# Screening crystals that contain potassium for a target elastic constant C44

Which of 10 crystals that contain potassium has an elastic constant C44 of 80.8 GPa, within 3.0 GPa? The elastic constant C44 is calculated for one candidate at a time with MACE-MPA-0 in MACE.

Earlier calculations provide the mean nearest-neighbour distance for all candidates, shown in the table.

| candidate | structure | mean nearest-neighbour distance (Å) |
|---|---|---|
| K3Sr | Cu3Au type | 4.59 |
| KBi2 | cubic Laves | 3.59 |
| K3IBr2 | P-3m1 | 3.41 |
| KFe2Sb2 | I4/mmm | 2.77 |
| K2SrSb2O7 | I4/mmm | 2.18 |
| KLaRu2O6 | P4/mmm | 2.14 |
| K5Sr2Sb3 | I4/mmm | 3.55 |
| KSrNbPO6 | F-43m | 1.99 |
| Rb3K3Bi2 | P-6m2 | 3.72 |
| KYCo2O6 | P4/mmm | 2.04 |

Earlier results for crystals that contain potassium show that those with a larger mean nearest-neighbour distance mostly have a lower elastic constant C44. This guides the choice of the next candidate.

Starting with KFe2Sb2, the elastic constant C44 comes out at 25.5 GPa.

Since the value is too low, the search turns to a smaller mean nearest-neighbour distance, choosing KSrNbPO6 (1.99 Å). It gives 106.9 GPa.

Joining the last two results with a straight line points to a mean nearest-neighbour distance of roughly 2.24 Å. Of those left, K2SrSb2O7, at 2.18 Å, is nearest. It gives 32.9 GPa.

On a straight line through the two latest results, the target corresponds to a mean nearest-neighbour distance near 2.06 Å. Next is KYCo2O6, the closest of those left at 2.04 Å. It gives 79.0 GPa.

With this result the target is met, and the search among the crystals is complete.